At what share of Ge replaced by Si does the lattice parameter a of BaGe2 (I4_1/amd) reach 4.6897 Å, to within 0.0050 Å? Calculations with PET-MAD-S 1.6 in UPET answer the question. The calculations can only be run at a fixed set of settings, however: 0, 25, 50, 75 and 100 %.

At 0 %, the starting point, the result is 4.7830 Å. The search began at an extreme setting, and the result came out too high. That leaves settings on one side only. Trying 50 % next gives 4.7425 Å.

The direction was right but the step too short, so the next run goes further, to 75 %, and yields 4.7139 Å. A linear estimate from the last two runs points to roughly 96 %, so the next run is at 100 %, the nearest available, giving 4.6918 Å. That is within the tolerance, so the search stops here.